From 12 crystals that contain zinc, a crystal with a bulk modulus of 116.1 GPa, within 5.0 GPa, was sought. Each candidate was calculated individually with SevenNet-0 in SevenNet. The mean nearest-neighbour distance of each candidate, known from earlier calculations, is listed below.

| candidate | structure | mean nearest-neighbour distance (Å) |
|---|---|---|
| MgZnHg2Te4 | Pmm2 | 2.766 |
| BaCaLi2Zn2 | Amm2 | 2.995 |
| Zn4CuRu | P6/mmm | 2.516 |
| ZnBe2Cd2Te5 | R3m | 2.576 |
| MgZnGeO4 | Imma | 1.890 |
| ZnSnBi2O6 | R3 | 2.116 |
| Zn5PbTe6 | P3m1 | 2.716 |
| ZnCdO2 | R-3m | 2.244 |
| ZnCd3Se4 | P-43m | 2.577 |
| Ca2ZnCdO4 | P4/mmm | 2.342 |
| Mg4ZnCdO6 | P-3m1 | 2.154 |
| ZnGaAgSe3 | Cm | 2.477 |

Earlier results for crystals that contain zinc showed that those with a larger mean nearest-neighbour distance mostly had a lower bulk modulus. This guided the choice of candidates.

1. The search began with ZnCdO2, which gave 156.2 GPa.
2. The value was above the target. A crystal with a larger mean nearest-neighbour distance, ZnGaAgSe3 at 2.477 Å, was calculated next and yielded 48.9 GPa.
3. According to a linear estimate, the target corresponded to a mean nearest-neighbour distance of about 2.331 Å. The next candidate was Ca2ZnCdO4 (2.342 Å), which gave 114.7 GPa.

This crystal was therefore the one sought, and the search ended.